# Dependence of the transverse strain of LaInO3 (R-3c) on strain along [0001] under uniaxial stress

The strain along [0001] under uniaxial stress required for LaInO3 (R-3c) to have a transverse strain of 0.47 %, within a tolerance of 0.04 %, is found through a series of MACE-MPA-0 calculations in MACE. Runs can be carried out at -2, -1, +1 and +2 %, and at no other setting.

The opening run is made at +2 % and gives -0.42 %. The value obtained so far is too low. Since a crystal that is stretched in one direction usually shrinks across it, the next run uses +1 %, which gives -0.21 %. A straight line through the last two runs reaches the target at about -2.2 %. The nearest available setting is -2 %, which gives 0.44 %. With the result inside the tolerance, the search is complete after three runs.